At which biaxial strain in the (0001) plane does the density of Cr2AlC (P6_3/mmc) reach 5.539 g/cm³, within 0.009 g/cm³? Calculations with PBEsol in GPAW answer this. Values are available at -2.25, -1.5, -0.75 and 0 %. Other settings have no entries.

The search begins at 0 %, with a result of 5.481 g/cm³. Because stretching a crystal usually lowers its density, a value that is too low calls for a move to -0.75 %. The run with -0.75 % gives 5.539 g/cm³. The result is within the tolerance, so no further run is needed.